Screening single layers by ionisation energy

We have been working through 12 single layers to find one with an ionisation energy of 10.181 eV, within 0.100 eV, by calculating the ionisation energy of each candidate in turn with HSE06 in VASP. Before these calculations, the crystal structures had been relaxed with PBEsol.

The table below lists the band gap of the candidates, taken from calculations carried out earlier.

| candidate | band gap (eV) |
|---|---|
| CrFeBr6 | 2.5 |
| Rb2O | 0.9 |
| In2Se3 | 2.1 |
| CuBiCl4 | 2.3 |
| Hf3Se5S | 1.3 |
| ScInSb4Se8Br2 | 1.8 |
| Zr4Se3S5 | 1.4 |
| CuBr | 3.2 |
| CdF2 | 6.0 |
| ZrBrN | 2.7 |
| GaS | 3.4 |
| SnC | 2.0 |

For single layers, previous results indicate that the ionisation energy tends to be higher where the band gap is larger, and the choice of the next candidate followed this trend. A first calculation, for CuBiCl4, yielded an ionisation energy of 6.196 eV. That was lower than wanted, so the search continued with CdF2, which has a larger band gap at 6.0 eV. Its result was 10.235 eV. This is the crystal that was sought, so the search ended here after two runs.